We want a crystal with a lattice parameter a of 7.164 Å, within 0.008 Å, from a list of 11 crystals of space group P4_2/n that contain carbon. Method: PBE, program: VASP 6.6.1, one candidate per run. Known mean atomic mass values for the candidates:

```
candidate	mean atomic mass (u)
PrMn4C4	45.4
TmNi4C4	50.2
DyFe4C4	48.2
TmCo4C4	50.3
NdFe4C4	46.2
LaMn4C4	45.2
LaCr4C4	43.9
NdNi4C4	47.5
PrCr4C4	44.1
PrNi4C4	47.1
SmNi4C4	48.1
```

The choice is guided by earlier results for crystals of space group P4_2/n that contain carbon, where a higher mean atomic mass mostly came with a smaller lattice parameter a.

Starting with TmNi4C4: 6.926 Å. Too low, so we chose LaCr4C4, with a lower mean atomic mass of 43.9 u. It gives 7.161 Å. That matches 7.164 Å within the tolerance, so this is our crystal.